This search targets a volume per atom of 24.49 Å³, within 0.05 Å³, for S (P3_121). The variable is the biaxial strain in the (0001) plane, and PBE+D3(BJ) calculations in VASP supply each value. Runs are available at 0, +0.75, +1.5 and +2.25 % and at no other settings.

At 0 %, the first calculation yields 23.84 Å³. The current result is too low, and stretching a crystal usually gives it more volume. The next run therefore uses +0.75 % and yields 24.16 Å³. A linear estimate places the target at about +1.52 %. Taking the nearest available setting, +1.5 %, we obtain 24.50 Å³. The value now falls within the tolerance, which ends the search after three runs.

The runs discussed above appear in order in the following table.

```
strain (%)  volume per atom (Å³)
0                          23.84
0.75                       24.16
1.5                        24.50
```